## Formation energy among crystals of three elements

The target is a formation energy of -1.687 eV/atom, within 0.100 eV/atom, among 15 crystals of three elements. Each candidate is calculated in turn with PBE+U, using VASP. Earlier calculations give the volume per atom of each candidate, as listed below.

```
candidate	structure	volume per atom (Å³)
TiFe2O4	I4_1/amd	11.49
BaGdZn	Pnma	33.43
CaCrO3	Pnma	10.94
EuGa3Ni2	Cmcm	17.15
Gd2Ge2O7	Fd-3m	11.80
Eu3Ga4Ni4	I-43m	19.36
TlNiO3	Pnma	11.29
SrV6O16	Amm2	11.67
NiHg2F4	Imma	17.12
Mn2Se3O8	C2/c	16.66
EuAl3Ru	P4/mmm	18.84
Cr2CoO5	P2_1	11.68
GdIn4Ir	P2_1/m	23.60
LiCr7O12	Im-3	10.23
EuTiO3	I4/mcm	12.19
```

Within crystals of three elements, earlier results link a larger volume per atom to a higher formation energy in most cases, which guides the choice of candidates.

A first calculation, for GdIn4Ir, yields -0.370 eV/atom.

Too high a value calls for a smaller volume per atom. The candidate NiHg2F4, with 17.12 Å³, is calculated next and gives -1.658 eV/atom.

This crystal matches the target of -1.687 eV/atom and is the one that was looked for. The search ends after two runs.